Problem: find one of 10 crystals that contain sulfur with a band gap of 4.8 eV, allowing 0.1 eV. Calculations use PBE0@PBE in GPAW, one candidate at a time. The crystal structures were relaxed beforehand with PBE.

For all candidates, the mean atomic mass is available beforehand:

| candidate | structure | mean atomic mass (u) |
|---|---|---|
| NaLiS | half-Heusler | 20.7 |
| TaAu3Se3S | R3m | 130.1 |
| BaPb3S2O10 | Cm | 61.4 |
| Mg2TeS | P4/mmm | 52.1 |
| AlInS3 | R3c | 47.6 |
| CsAgH4SO5 | Cm | 29.7 |
| HfSnS4 | I4_1/a | 70.9 |
| BiS2 | C2/m | 91.0 |
| ZrSnSe2S2 | C2 | 72.0 |
| Mg3Zn2CdSe3S3 | Cm | 54.1 |

In earlier results for crystals that contain sulfur, crystals with a higher mean atomic mass mostly have a smaller band gap. This rule, which applies to crystals that contain sulfur, directs the search.

For AlInS3, the first candidate, the calculation gives 3.0 eV. This is too low, so a crystal with a lower mean atomic mass is tried next: NaLiS, whose mean atomic mass is 20.7 u. It gives 4.8 eV. The result meets the target of 4.8 eV, so this is the crystal that was looked for.